## Finding the strain along [001] under uniaxial stress that gives AlGaInAs3 (Cm) a chosen minimum direct gap

What strain along [001] under uniaxial stress gives AlGaInAs3 (Cm) a minimum direct gap of 0.38 eV, within 0.01 eV? LDA calculations in GPAW provide the answer. Relaxation of the structures was done separately, with PBEsol. Calculations are available only at -1, -0.5, 0, +0.5 and +1 %.

At 0 %, the first run gives 0.40 eV. Too high, but a single run gives no direction. A second run at +0.5 % gives 0.38 eV. The result is within the tolerance, and no further run is needed.